We are given 9 crystals of space group P3m1. We look for one whose minimum optical phonon frequency equals 60 cm⁻¹ to within 2 cm⁻¹. Each candidate is calculated separately with PBEsol in VASP.

For each candidate, the mean nearest-neighbour distance is known from earlier work. We list them here.

| candidate | mean nearest-neighbour distance (Å) |
|---|---|
| ScAl5N6 | 1.908 |
| SiGe2Sn3 | 2.576 |
| Si11Ge | 2.355 |
| Cd4Hg2Te3Se3 | 2.698 |
| Mg3Se2S | 2.505 |
| GaCuAg | 2.602 |
| MgHgS2 | 2.479 |
| ZnSnN2 | 2.039 |
| Al5GaAs3P3 | 2.394 |

Among crystals of space group P3m1, a larger mean nearest-neighbour distance mostly goes with a lower minimum optical phonon frequency. This is known from earlier results. It helps us choose the next candidate.

The first candidate is Mg3Se2S. Its minimum optical phonon frequency comes out as 46 cm⁻¹.

The result falls short of the target. The next candidate should have a smaller mean nearest-neighbour distance. We take Si11Ge, whose mean nearest-neighbour distance is 2.355 Å, and obtain 60 cm⁻¹.

This lies within the tolerance. The search therefore stops at this crystal.